We need the volume per atom that brings the pressure of Te (Pm-3m) to 0.2 GPa, within 0.6 GPa. Runs are made with revPBE in the unnamed code. Runs are possible at 29.438, 30.776, 32.114, 33.452 and 36.128 Å³ only.

At 30.776 Å³, the first calculation gives 4.7 GPa.
Current result: too high. From physics, a smaller volume means a higher pressure. So the search moves to 32.114 Å³. Result: 2.1 GPa.
A straight line through the last two runs reaches the target at about 33.1 Å³. The nearest available setting is 33.452 Å³. It gives 0.0 GPa.
The result is close enough to 0.2 GPa. The search ends here, after three runs.